Calculations with PET-OMat-S in UPET locate the biaxial strain in the (0001) plane that brings the lattice thermal conductivity at 300 K of GaCuO2 (R-3m) to 16.9 W/(m K), within 0.5 W/(m K). The runs are restricted to -1.2, 0, +1.2 and +2.4 %.

Initially, at 0 %, the value is 18.3 W/(m K). The result exceeds the target, and a single run fixes no direction, so a trial at +2.4 % is made, giving 14.0 W/(m K). A linear estimate places the target at about +0.8 %. The run at the nearest setting, +1.2 %, yields 16.0 W/(m K). Between the neighbouring settings 0 % and +1.2 %, the result passes 16.9 W/(m K), but neither setting comes within the tolerance. +1.2 % comes closest, with 16.0 W/(m K). A linear estimate puts the target at about +0.7 %.